To find the biaxial strain in the (001) plane at which LiV2O4 (spinel) has a volume per atom of 9.479 Å³, within 0.020 Å³, a series of PBEsol calculations was run in Quantum ESPRESSO. Only the settings -1.5, -0.75, 0, +0.75 and +1.5 % were available for the runs.

The first run, at 0 %, gives 9.635 Å³. At this point the result is too high. It is known that stretching a crystal usually gives it more volume. This points the search toward -0.75 %, where the value is 9.559 Å³. A straight line through the last two runs reaches the target at about -1.54 %. The nearest available setting is -1.5 %, which gives 9.480 Å³. This meets the target of 9.479 Å³ within the tolerance, so the search stops after three runs.